**Screening crystals of space group Fm-3m by longitudinal speed of sound**

This search goes through 9 crystals of space group Fm-3m one at a time, calculating the longitudinal speed of sound with WC in SIESTA 5.4.2, until one reaches 3.156 km/s within 0.100 km/s. Previous calculations provide the volume per atom for every candidate, listed below.

```
candidate   volume per atom (Å³)
Cs2AgBiBr6                 35.43
KLaTi2O6                   11.74
K2TaBiO6                   13.81
TaFe3                      12.47
Cs2InAgBr6                 32.89
Ca6Sb2AsN                  26.53
Ba2ZrSnO6                  14.50
BaSrHf2O6                  14.08
Cs2AgAsBr6                 31.96
```

Going by earlier results for crystals of space group Fm-3m, candidates with a larger volume per atom should mostly have a lower longitudinal speed of sound, so the choice is made on that basis. First up is K2TaBiO6: its longitudinal speed of sound comes out at 6.196 km/s. Too high. A larger volume per atom should help, so Cs2InAgBr6 (32.89 Å³) comes next, giving 3.016 km/s. A straight line through the last two results puts the target at a volume per atom of about 32.05 Å³. Of those left, Cs2AgAsBr6 comes nearest (31.96 Å³), and it gives 3.120 km/s. This is the crystal sought, so the search ends here.